The question is which of 10 crystals of space group P-6 that contain nitrogen has a density of 11.55 g/cm³, within 0.20 g/cm³. It is answered by calculating the density of the candidates one by one, with PBEsol in VASP. Each candidate has a known mean atomic mass, and these values are listed in the following table.

```
candidate    mean atomic mass (u)
TaAlN2                      58.99
TaCrWN3                     76.47
TiTaVN3                     53.63
ZrTaVN3                     60.86
Hf3Si3N8                    52.27
HfTaVN3                     75.40
Ba3Sr3Mn2N6                 62.05
VRuN2                       45.01
HfMoCN                      75.11
Ta3B3N8                     49.10
```

In earlier results for crystals of space group P-6 that contain nitrogen, crystals with a higher mean atomic mass mostly showed a higher density. Candidates are therefore picked with this trend in mind. The search is started with TiTaVN3. Its density comes out as 8.70 g/cm³. The result lies below the target. For this reason Ba3Sr3Mn2N6 is taken next, as its mean atomic mass is higher (62.05 u). A value of 5.00 g/cm³ is obtained. For Ba3Sr3Mn2N6, the result moved away from the target rather than towards it. It can be seen that mean atomic mass is not the only thing that matters. The search is therefore carried on. A higher mean atomic mass should bring the value up, so TaCrWN3 is chosen, with 76.47 u. Its result is 12.28 g/cm³. If a straight line is drawn through the last two results, the target is expected at a mean atomic mass of about 75.02 u. The closest candidate left is HfMoCN (75.11 u), for which 10.71 g/cm³ is obtained. This result is too low, so a crystal with a higher mean atomic mass is chosen next: HfTaVN3, whose mean atomic mass is 75.40 u. It gives 11.60 g/cm³. The crystal that was sought has thus been found.